**Volume per atom of Sc2O3 (R-3c) as a function of share of Sc replaced by Ga**

Question: at which share of Sc replaced by Ga does the volume per atom of Sc2O3 (R-3c) reach 11.565 Å³, within 0.090 Å³? The answer is obtained from PBEsol calculations in VASP. Calculations are available only at 0, 25, 50, 75 and 100 %.

At 25 %, the calculation yields 11.106 Å³. Below target, direction unknown. A second run at 75 % gives 10.197 Å³. Since the result moved away from the target, the search turns to the other side, 0 %, giving 11.574 Å³. This meets the target within the tolerance. No further runs were made.